A target band gap among crystals that contain indium

Using GPAW 26.7.0 and HSE06@PBE, the band gap of 12 crystals that contain indium is calculated one candidate at a time until a value of 1.5 eV within 0.1 eV is found. Before these calculations, the structures were relaxed with PBE. Known values of mean atomic mass for all candidates are given in the following table.

```
candidate           mean atomic mass (u)
Al2GaInN4 (I-4)                    36.82
GaInBN3 (P3m1)                     39.56
AlIn2BO6 (R32)                     36.34
YAlInN3 (Imm2)                     45.45
In2CdS4 (spinel)                   67.18
Ba2In2O5 (Ima2)                    64.92
AlGa2In3AsP5 (P1)                  61.72
AlInI6O18 (P3)                     45.81
AlIn5P6 (P-4m2)                    65.58
Rb2InAgCl6 (Fm-3m)                 60.63
In2O3 (R-3)                        55.53
Al3InO6 (R32)                      29.18
```

Earlier results for crystals that contain indium show that those with a higher mean atomic mass mostly have a smaller band gap. For crystals that contain indium, this is used to guide the choice.

The search starts with GaInBN3, which gives 1.8 eV. A higher mean atomic mass is sought because the last value is too high. The candidate YAlInN3 (45.45 u) is taken and gives 2.3 eV. For YAlInN3, the result departs from the target, against the expected tendency. This shows that more than the mean atomic mass is involved. The search proceeds. As the last value lies above the target, In2O3, with a higher mean atomic mass of 55.53 u, follows. It yields 2.5 eV. Contrary to the rule of thumb, the value for In2O3 lies further from the target. The mean atomic mass is therefore not the only factor, and the search goes on. With the result too high, AlIn5P6 is calculated next, as its mean atomic mass of 65.58 u is higher. The value obtained is 1.4 eV. The target of 1.5 eV is met, so this is the crystal that was looked for.